At what thickness of a film with (10-10) faces does the minimum direct gap of CdS (wurtzite) reach 1.81 eV, to within 0.03 eV? We answer this with calculations using r2SCAN in GPAW. We are restricted to the settings 3.6, 7.1, 10.7 and 14.3 Å, and no other runs can be performed.

We begin at 3.6 Å and obtain 2.36 eV. With the first setting taken from one end of the range, the value it gives is too high, and so the search can only continue in one direction. Moving on to 10.7 Å, we obtain 1.83 eV. That is close enough to 1.81 eV to meet the tolerance, and the search is therefore finished.